Among 10 crystals of three elements, one is sought whose effective electron mass equals 0.46 mₑ within 0.01 mₑ. The candidates are calculated one after the other with GLLB-SC in GPAW 26.7.0. Prior to the calculations, each crystal structure had been relaxed with PBEsol. For each candidate, the minimum direct gap has already been calculated. The values are as follows.

| candidate | minimum direct gap (eV) |
|---|---|
| Si4PbC5 (I-4) | 3.7 |
| Mg3AsH3 (Pm-3m) | 4.8 |
| AlInP2 (R3m) | 2.8 |
| BaPb2S3 (P-3m1) | 2.3 |
| Ba2SnO4 (I4/mmm) | 5.6 |
| InTlTe2 (I4/mcm) | 1.0 |
| Cd2HgF6 (Immm) | 4.6 |
| ZrSn3S8 (R-3m) | 1.8 |
| Tl2ICl (Amm2) | 2.8 |
| InBO3 (R-3c) | 5.7 |

Among crystals of three elements, a larger minimum direct gap has in earlier results mostly gone with a larger effective electron mass, and the search is guided accordingly. The search begins with InTlTe2. Its effective electron mass is calculated to be 0.17 mₑ. As the value falls short of the target, the next candidate should have a larger minimum direct gap. This is InBO3, at 5.7 eV, which gives 0.46 mₑ. This crystal therefore satisfies the condition, and the search ends after two runs.